Which biaxial strain in the (001) plane gives CuSiO3 (Pmma) a volume per atom of 11.474 Å³, within 0.010 Å³, is determined here by calculations with rev-vdW-DF2 in VASP 6.6.1. Runs could be performed at -2.4, -1.6, -0.8 and 0 % and at no other settings.

The search begins at 0 %, which gives 11.616 Å³. Here the value was too high, and stretching a crystal usually gives it more volume. The next setting chosen on that basis was -0.8 %, giving 11.546 Å³. The last two runs, joined by a straight line, point to about -1.62 %. The closest available setting, -1.6 %, gives 11.477 Å³. That result is within the tolerance, and no further runs were needed.

In the table that follows, the runs discussed above are given in chronological order.

| strain (%) | volume per atom (Å³) |
|---|---|
| 0 | 11.616 |
| -0.8 | 11.546 |
| -1.6 | 11.477 |